Screening crystals of three elements by formation energy

Target: a formation energy of -2.79 eV/atom, within 0.10 eV/atom. Candidates: 9 crystals of three elements. Method: PBE+U in VASP, one candidate per run.

The table lists the known mean atomic mass of each candidate.

| candidate | structure | mean atomic mass (u) |
|---|---|---|
| ZnCo5O8 | F-43m | 34.86 |
| GdNi4C | P6/mmm | 67.34 |
| K3VF8 | Cmcm | 26.69 |
| GdPd2Ge | Pnma | 110.68 |
| CdNi3O4 | P1 | 44.06 |
| NaMnF4 | P2_1/c | 25.65 |
| Na4FeF7 | F-43m | 23.40 |
| GdIn4Co9 | I4/mcm | 81.92 |
| GdGa7Cu3 | R-3c | 76.00 |

Earlier results for crystals of three elements show that a higher mean atomic mass mostly goes with a higher formation energy. This guides the choice.

The search starts with GdGa7Cu3, which gives -0.26 eV/atom. A lower mean atomic mass should lower the result, so Na4FeF7 (23.40 u) follows and gives -2.79 eV/atom. Na4FeF7 meets the target with -2.79 eV/atom, after two runs.